For AlAuTe2 (P3m1), a Fermi velocity of 3.258 ×10⁵ m/s is wanted, within 0.020 ×10⁵ m/s. The biaxial strain in the (0001) plane that gives it is found from PBEsol calculations in the unnamed code. No settings other than -3.6, -2.4, -1.2 and 0 % can be used for the runs.

At −2.4 %, a first value of 3.380 ×10⁵ m/s is obtained. Too high a value is obtained. One run does not show the direction. A second run is therefore made at −3.6 %, with 3.657 ×10⁵ m/s. The last change moved away from the target. So 0 % is tried instead. The result is 3.215 ×10⁵ m/s. Between −2.4 % and 0 %, the target is crossed. Next, −1.2 % is chosen. The result is 3.270 ×10⁵ m/s. The result is close enough to 3.258 ×10⁵ m/s, and the search is complete. An interpolation between the runs places exactly 3.258 ×10⁵ m/s at about −0.94 %.